The task is to find the biaxial strain in its plane at which the maximum zone-centre phonon frequency without LO shift of GaS (single layer) reaches 326.5 cm⁻¹, within 2.0 cm⁻¹. We answer it with PET-OMat-S calculations in UPET. Calculations are available only at 0, +1.2, +2.4 and +4.8 %, so the answer has to be chosen from among these settings.

The search opens with a run at 0 %, which gives 345.2 cm⁻¹. We started at one end of the available settings, and the value there is too high. Only the settings on the opposite side can help, so the next run uses +1.2 % and yields 336.9 cm⁻¹.

A linear estimate based on the last two runs gives about +2.7 %. The nearest possible setting, +2.4 %, yields 326.3 cm⁻¹. With this result inside the tolerance, the search is finished.

Taken together, the runs described so far are these, listed in the order in which they were performed:

| strain (%) | max. phonon at Γ, no LO shift (cm⁻¹) |
|---|---|
| 0 | 345.2 |
| 1.2 | 336.9 |
| 2.4 | 326.3 |